Which of 12 crystals that contain zinc has a band gap of 0.762 eV, to within 0.100 eV? The band gap is calculated with PBE in Quantum ESPRESSO, one candidate at a time. The crystal structures had been relaxed beforehand with PBEsol. Each candidate's mean atomic mass is available in advance, and the values are set out below.

| candidate | mean atomic mass (u) |
|---|---|
| Zn3GaNi3Sb (Amm2) | 70.46 |
| Zn3Se2S (I-4m2) | 64.36 |
| Mg4ZnCdO6 (P-3m1) | 30.92 |
| MgZnO2 (C2/m) | 30.42 |
| Zn4HgAs3 (P4/mmm) | 85.86 |
| ZnHgO2 (P3m1) | 74.49 |
| MgZnO2 (R-3m) | 30.42 |
| ZnCd2Se3 (P3m1) | 87.85 |
| ZnAg3 (Cu3Au type) | 97.25 |
| Ti3TaZn2Si2 (Fmm2) | 63.94 |
| MgZn2CdO4 (Amm2) | 41.43 |
| MgZn3Si4O12 (C2) | 26.24 |

Among crystals that contain zinc, a higher mean atomic mass has mostly gone with a smaller band gap in earlier results, and this guides which candidate to try.

1. The first candidate is ZnCd2Se3, whose band gap comes out at 0.640 eV.
2. The target has not been reached, and so the next choice is Zn4HgAs3, with a lower mean atomic mass (85.86 u). This gives 0.000 eV.
3. The result for Zn4HgAs3 moved away from the target, against the rule of thumb, so the mean atomic mass is not all that counts. The search goes on. To bring the value up, we move to Zn3GaNi3Sb, whose mean atomic mass of 70.46 u is lower. Its result is 0.000 eV.
4. Since the value is too low, we choose Ti3TaZn2Si2, with a lower mean atomic mass of 63.94 u, and obtain 0.000 eV.
5. Too low, so a lower mean atomic mass is wanted. We take MgZn2CdO4 (41.43 u), which yields 0.767 eV.

So this is the crystal we were seeking, and no further candidates need be examined.